Screening crystals that contain tin for a set elastic constant C44

We search 10 crystals that contain tin for an elastic constant C44 of 4.62 GPa, allowing 0.20 GPa either way. One candidate at a time, the elastic constant C44 is calculated with PBE+D3(BJ) in Quantum ESPRESSO 7.5. Here are the values of volume per atom for the candidates, known from earlier calculations.

| candidate | volume per atom (Å³) |
|---|---|
| Sn2I3Br (P3m1) | 38.5 |
| SnPbBr6 (R3) | 34.1 |
| Sn3Se4S2 (R3) | 24.5 |
| SnS2 (P6_3mc) | 22.5 |
| SnPbCl6 (R3) | 29.4 |
| SnPbI6 (R3) | 40.8 |
| SnO2 (CdI2 type) | 13.7 |
| CdSnBr6 (R3) | 31.2 |
| SnSeS (P3m1) | 24.0 |
| SnSe2 (CdI2 type) | 25.5 |

Earlier results for crystals that contain tin show that those with a larger volume per atom mostly have a lower elastic constant C44. We use this to guide the choice among the candidates.

The search opens with SnPbCl6, whose calculated elastic constant C44 is 5.82 GPa. That is too high, so next we take a crystal with a larger volume per atom: CdSnBr6, whose volume per atom is 31.2 Å³. It gives 4.58 GPa. This crystal matches the target of 4.62 GPa, so the search ends after two runs.